The aim was to find the thickness of a film with (110) faces that brings the electron affinity of MgHgTe2 (I-42d) to 3.95 eV, within 0.01 eV. The calculations used r2SCAN in the unnamed code. Only the settings 6.8, 9.1, 11.4 and 13.7 Å can be computed.

The starting point was 11.4 Å, which gave 3.86 eV. Since one run alone gives no direction and the value was too low, a second run followed at 9.1 Å. It yielded 3.80 eV.

The last run moved away from the target, so we went to the opposite side, at 13.7 Å. This gave 3.95 eV. This meets the tolerance. In total, the search required three runs.